Matching a wanted band gap within crystals that contain cadmium

Goal: find, among 12 crystals that contain cadmium, one with a band gap of 2.07 eV (±0.08 eV). Each candidate is calculated in turn with LDA in SIESTA. Geometries come from an earlier relaxation with r2SCAN. Candidates and their known mean atomic mass:

```
candidate  structure  mean atomic mass (u)
ZnCd2Se3       I-4m2                  87.9
Cd2SeS          P3m1                  84.0
MgCdSi2P4        I-4                  39.6
Cd3SiO          Imma                  76.3
Cd4TeSeS2         Pm                  90.0
ZnAl4CdO8      F-43m                  29.6
ZnIn4CdO8      F-43m                  54.6
CdGeAs2        I-42d                  83.7
CdGe2SnO7         C2                  44.4
MgCd3O4         Pmmm                  53.2
ZnGa4CdO8      F-43m                  41.8
Cd3P2          Pn-3m                  79.8
```

Going by past results for crystals that contain cadmium, those with a higher mean atomic mass mostly show a smaller band gap, and the candidate is chosen accordingly. The first candidate is Cd3P2, with a band gap of 0.00 eV. Fell short. Next, ZnGa4CdO8, whose mean atomic mass is lower at 41.8 u, gives 2.03 eV. It matches 2.07 eV, which ends the search after two runs.